The volume per atom of Y3ScO6 (R3) depends on the biaxial strain in the (10-10) plane. Which biaxial strain in the (10-10) plane gives 13.505 Å³, within 0.010 Å³? PET-OMAD-S calculations in UPET 0.3.1 are used to find out. Runs are available only at -0.5, 0, +0.5 and +1 %.

Starting at +0.5 % gives 13.580 Å³.

The value so far is too high. Since stretching a crystal usually gives it more volume, the next setting is 0 %. It gives 13.501 Å³.

This is within the tolerance. The search ends.

Interpolating between the runs gives about +0.025 % for exactly 13.505 Å³.